Among 15 crystals of three elements, the aim is to find one with an effective electron mass of 0.352 mₑ, within 0.030 mₑ, calculating one candidate at a time with vdW-DF-C09 in SIESTA. From earlier calculations, the band gap is available for every candidate. These values appear in the table that follows.

| candidate | band gap (eV) |
|---|---|
| ZrHfS4 (P-4m2) | 0.663 |
| LuGaO3 (cubic perovskite) | 2.950 |
| Sr2SiO4 (I4/mmm) | 4.234 |
| Al4Se3S (P3m1) | 1.181 |
| MgSn3O4 (I4mm) | 1.371 |
| Zr2GeO6 (C222) | 4.441 |
| Ge4Se3S (Pm) | 0.581 |
| Al6AsP5 (P3m1) | 1.616 |
| GaIn4P5 (I-4) | 0.718 |
| Cd4HgSe5 (Cm) | 0.303 |
| HfPtSi (half-Heusler) | 1.323 |
| CaSiF6 (Fm-3m) | 7.351 |
| Tl2MoO6 (P-31m) | 0.854 |
| Cd5SeS4 (R3m) | 0.781 |
| Sr2PbO4 (I4/mmm) | 1.099 |

Earlier results for crystals of three elements show that those with a larger band gap mostly have a larger effective electron mass. This guides the choice among the candidates.

Starting with GaIn4P5, the calculation gives 0.054 mₑ. With the value too low, LuGaO3 follows, having a larger band gap of 2.950 eV. It gives 0.469 mₑ. According to a linear estimate from the last two results, the target lies at a band gap of about 2.321 eV. Among those left, Al6AsP5 is nearest (1.616 eV) and gives 0.350 mₑ. With this result inside the tolerance, the search among crystals ends after three runs.